Finding a target substitution energy among point defects in crystals that contain magnesium

The task is to find, among 9 point defects in crystals that contain magnesium, one with a substitution energy of 6.066 eV, to within 0.200 eV. Each candidate is calculated separately with LDA in SIESTA. For each candidate, the distance to the site's neighbours is already known from previous calculations:

```json
[
  {"candidate": "MgAgSb", "crystal structure": "half-Heusler", "defect": "S-doped, cell of 24 atoms", "mean distance to neighbours (Å)": 2.745},
  {"candidate": "Mg2Si", "crystal structure": "antifluorite", "defect": "P-doped, cell of 24 atoms", "mean distance to neighbours (Å)": 2.760},
  {"candidate": "MgO2", "crystal structure": "Pa-3", "defect": "Pb-doped, cell of 48 atoms", "mean distance to neighbours (Å)": 2.417},
  {"candidate": "Mg4GeSnO8", "crystal structure": "P3m1", "defect": "Zn-doped, cell of 28 atoms", "mean distance to neighbours (Å)": 2.186},
  {"candidate": "Mg3SeS2", "crystal structure": "P3m1", "defect": "Te-doped, cell of 24 atoms", "mean distance to neighbours (Å)": 2.700},
  {"candidate": "CaMg2Bi2", "crystal structure": "P-3m1", "defect": "Sn-doped, cell of 30 atoms", "mean distance to neighbours (Å)": 2.969},
  {"candidate": "Mg4TeSe3", "crystal structure": "P-43m", "defect": "As-doped, cell of 32 atoms", "mean distance to neighbours (Å)": 2.594},
  {"candidate": "MgCdI2Br2", "crystal structure": "Pmm2", "defect": "Se-doped, cell of 24 atoms", "mean distance to neighbours (Å)": 2.559},
  {"candidate": "MgWO4", "crystal structure": "P2/c", "defect": "Se-doped, cell of 24 atoms", "mean distance to neighbours (Å)": 2.297}
]
```

Earlier data on point defects in crystals that contain magnesium show a tendency that helps here. Those with a larger distance to the site's neighbours mostly have a lower substitution energy, and the next candidate is chosen accordingly.

1. For Sn-doped CaMg2Bi2, the first candidate, the calculated substitution energy is 0.764 eV.
2. That is too low, so the next candidate has a smaller distance to the site's neighbours: Pb-doped MgO2, with 2.417 Å. It gives 5.214 eV.
3. The last two points, on a straight line, reach the target at a distance to the site's neighbours near 2.311 Å. The nearest candidate still untried is Se-doped MgWO4 (2.297 Å), which gives 5.989 eV.

This crystal meets the target of 6.066 eV, and the search stops after three runs.